Which of the 10 crystals that contain cadmium has a shear modulus of 22.07 GPa, give or take 0.70 GPa? I checked one candidate at a time with PBE calculations in Quantum ESPRESSO.

The table below collects the formation energy of the candidates from earlier calculations.

| candidate | formation energy (eV/atom) |
|---|---|
| Zn3CdO4 (P-43m) | -1.280 |
| Zn2CdHgSe4 (P-42m) | -0.540 |
| MnCdS2 (Pmn2_1) | -0.601 |
| Mg2ZnCdS4 (I-42m) | -1.074 |
| Mg3Zn2CdSe6 (P3m1) | -0.946 |
| LiCd3 (Cu3Au type) | -0.158 |
| ZnCd3O4 (P-43m) | -1.074 |
| Cd5Te2S3 (I-4m2) | -0.538 |
| CdTe (zinc blende) | -0.451 |
| ZrCdO3 (R32) | -2.406 |

To choose, I relied on what earlier results show for crystals that contain cadmium: where the formation energy is higher, the shear modulus is mostly lower.

First up was Mg3Zn2CdSe6, with a result of 18.03 GPa. Since the result was too low, I moved to a crystal with a lower formation energy, Zn3CdO4 (-1.280 eV/atom), and got 31.99 GPa. That is too high, so the next candidate needed a higher formation energy: Mg2ZnCdS4, with -1.074 eV/atom. It gave 21.50 GPa. That matches the target of 22.07 GPa, so the search among the crystals ended here after three runs.